Among 9 crystals that contain aluminium, one is sought whose formation energy equals -0.93 eV/atom within 0.08 eV/atom. The candidates are calculated one after the other with PBE+D3 in GPAW.

For each candidate, the already known mean atomic mass is listed below.

| candidate | mean atomic mass (u) |
|---|---|
| AlIn2As3 (P3m1) | 80 |
| Al2BiAs (P3m1) | 84 |
| Al2GaAs3 (I-4m2) | 58 |
| AlInSe3 (R32) | 76 |
| AlInBiAs (P3m1) | 106 |
| AlInS3 (R32) | 48 |
| Al2SbP (P-4m2) | 52 |
| AlInO3 (R32) | 38 |
| Li3Al2GaO6 (C2/m) | 20 |

Since earlier results for crystals that contain aluminium show that a higher mean atomic mass mostly accompanies a higher formation energy, this relation serves as a guide in choosing among the candidates. Starting with Al2SbP, the calculated formation energy is -0.33 eV/atom. To lower the result, the search moves to a lower mean atomic mass: AlInO3, with 38 u, gives -2.24 eV/atom. The last two results, joined by a straight line, point to a mean atomic mass of about 48 u. The nearest candidate left is AlInS3 (48 u), which gives -0.88 eV/atom. The result matches the target of -0.93 eV/atom within the tolerance, so this crystal is the one looked for, found after three runs.